## The Debye temperature of crystals of space group Immm and the search for a target value

The aim is to find, among 12 crystals of space group Immm, a crystal whose Debye temperature is 766.2 K within 20.0 K. Each candidate is calculated in turn with MACE-MPA-0 in MACE.

The following values of volume per atom for the candidates come from earlier calculations.

```
candidate  volume per atom (Å³)
Na2TiO3                  10.991
Ca4CdO5                  13.977
Co3Cu2                   11.360
KNi2Sb2P2                22.955
Li2TiO3                   8.917
TaBi2SbO8                14.675
Fe3Pd                    12.985
Hf2SeN2                  17.611
Rh2Ru                    14.105
K2TiO3                   13.981
LuAl2N3                  10.183
Ir3SnO8                  11.526
```

Earlier results for crystals of space group Immm show that those with a larger volume per atom mostly have a lower Debye temperature, and this guides the choice.

1. First up is KNi2Sb2P2, with a result of 211.3 K.
2. The value falls short, so the next candidate has a smaller volume per atom: Ir3SnO8 (11.526 Å³), giving 418.4 K.
3. Since the value is too low, Li2TiO3 follows, with its smaller volume per atom of 8.917 Å³. The result is 795.3 K.
4. The last two results, joined by a straight line, suggest a volume per atom of about 9.118 Å³. Among the remaining crystals, LuAl2N3 at 10.183 Å³ is closest. It gives 637.2 K.

After four runs, the search ends without a match. The results and the search rule point to a volume per atom between 8.917 Å³ and 10.183 Å³, and none of the remaining untried candidates lies in that range. The closest was Li2TiO3, with 795.3 K.